## Search among crystals of two elements for a given transverse speed of sound

Target: a transverse speed of sound of 2.70 km/s, within 0.06 km/s. Candidates: 10 crystals of two elements. Method: r2SCAN in the unnamed code, one candidate at a time. The mean atomic mass is already known for each candidate:

| candidate | structure | mean atomic mass (u) |
|---|---|---|
| NiO | P4_2/mmc | 37.35 |
| Ba3P | P6_3/mcm | 110.74 |
| NbO2 | I4_1/a | 41.63 |
| WGe2 | P6_222 | 109.70 |
| TiZn3 | Cu3Au type | 61.00 |
| Nb2W3 | I4/mmm | 147.47 |
| VPd2 | Immm | 87.93 |
| TiB | I4_1/amd | 29.34 |
| NiGe | NiAs type | 65.66 |
| SiGe | zinc blende | 50.36 |

For crystals of two elements, earlier results link the two properties. Those with a higher mean atomic mass mostly have a lower transverse speed of sound. The next candidate is chosen on this basis. The search begins with NiO, which gives 3.13 km/s. Too high. We pick a candidate with a higher mean atomic mass, SiGe (50.36 u). The result is 4.04 km/s. Against the rule of thumb, SiGe moved away from the target. Other factors than mean atomic mass matter too. We go on. To bring the result down, we pick a crystal with a higher mean atomic mass, namely NiGe at 65.66 u. The calculation gives 2.66 km/s. This crystal is the match. The search took three runs.